**Search over strain along [110] under uniaxial stress for a set transverse strain of SrCu2O2 (I4_1/amd)**

The question is which strain along [110] under uniaxial stress brings the transverse strain of SrCu2O2 (I4_1/amd) to 0.55 %, within 0.06 %. Calculations with CHGNet 0.3.0 in the chgnet package answer it. The available settings are -1.6, -0.8, +0.8 and +1.6 %. No others can be run.

First setting: +0.8 %. Result: -0.27 %. The value so far is too low. It is known that a crystal that is stretched in one direction usually shrinks across it. This points to -0.8 %. The run there gave 0.29 %.

A straight line through the last two results points to roughly -1.54 %. The next run uses -1.6 %, the nearest setting. It yields 0.59 %. This is within the tolerance. The search ends.